For WTeS (single layer), we look for the biaxial strain in its plane at which the band gap comes to 1.16 eV, within 0.02 eV. Each run is a calculation with r2SCAN in GPAW 26.7.0. Calculations are available only at the following settings: -1, -0.5, 0, +0.5 and +1 %.

We start at 0 % and obtain 1.27 eV. Too high, then. One result alone does not show the direction, so the next run is at +0.5 %. The result is 1.17 eV. That is close enough to 1.16 eV, and the search stops after two runs.